Among 12 crystals of space group P-42m, we seek one with a Young's modulus of 48.54 GPa (within 6.00 GPa). Candidates are calculated singly, with PET-OMAD-S in UPET, until one meets this. Previous calculations provide the volume per atom of each candidate, and the table below gathers them together.

<table>
<tr><th>candidate</th><th>volume per atom (Å³)</th></tr>
<tr><td>TaNbCu6S8</td><td>20.000</td></tr>
<tr><td>Al6GaBSb8</td><td>27.453</td></tr>
<tr><td>In4SbAsP2</td><td>28.244</td></tr>
<tr><td>AlGa2InAs4</td><td>24.096</td></tr>
<tr><td>Al6GaBN8</td><td>9.946</td></tr>
<tr><td>Si14GeSn</td><td>20.925</td></tr>
<tr><td>Al4Bi2SbAs</td><td>28.761</td></tr>
<tr><td>Al4SbAs2P</td><td>23.682</td></tr>
<tr><td>AlGa2InP4</td><td>21.443</td></tr>
<tr><td>ZnAl2Te4</td><td>29.731</td></tr>
<tr><td>ScAl2GaN4</td><td>11.601</td></tr>
<tr><td>Ga2In2Sb3P</td><td>29.052</td></tr>
</table>

The choice is guided by earlier results for crystals of space group P-42m, in which those with a larger volume per atom mostly have a lower Young's modulus. The first candidate is Al6GaBN8, whose Young's modulus comes out as 309.96 GPa. The result is above the target. We therefore move to a larger volume per atom and take ZnAl2Te4 (29.731 Å³), which gives 51.71 GPa. This crystal meets the requirement, and the search is complete.